**Setting the density of TaNb3C2N2 (Pmm2) by biaxial strain in the (001) plane**

For TaNb3C2N2 (Pmm2), the biaxial strain in the (001) plane is sought that brings the density to 9.55 g/cm³, within 0.01 g/cm³, using PET-OMAD-S calculations in UPET 0.3.1. Calculations are available only at 0, +0.5, +1 and +1.5 %.

A first calculation at +1.5 % returns 9.49 g/cm³. So far the result is too low. Because stretching a crystal usually lowers its density, the search moves to +0.5 %. The result there is 9.62 g/cm³.

A straight line through the last two runs reaches the target at about +1.04 %. The nearest available setting, +1 %, gives 9.55 g/cm³. That result meets the target of 9.55 g/cm³ within the tolerance. The search stops after three runs.